Which of 12 crystals that contain zinc has a formation energy of -0.336 eV/atom, within 0.050 eV/atom? I calculated the formation energy with PET-MAD-S 1.6 in UPET, one candidate at a time.

I started from the known mean atomic mass of each candidate:

```
candidate               mean atomic mass (u)
Mg3Zn4InPt4 (Pmm2)                       102
ZnAl7 (R-3m)                              32
ZnPtSn2 (P-3m1)                          124
ZnPbSe2 (P3m1)                           108
Zn4CdS5 (R3m)                             53
ZnAu2Sb2 (I4/mmm)                        141
ZnCd3Te4 (Cmmm)                          114
Rb4SrMgZn2F12 (I4/mmm)                    41
HfZn3AlGa2 (C2/c)                         77
Mg4Zn2CdHgS8 (Cm)                         50
MgZn3PbS5 (R3m)                           59
Zn2SeS (P-4m2)                            60
```

Earlier results offer a useful hint for crystals that contain zinc. Those with a higher mean atomic mass mostly also have a higher formation energy, so I chose with that in mind.

First up is Rb4SrMgZn2F12, with a formation energy of -3.226 eV/atom. That is too low, so next comes a crystal with a higher mean atomic mass: ZnPtSn2, with 124 u. It gives -0.342 eV/atom. This crystal fits the target of -0.336 eV/atom, and I stopped there after two runs.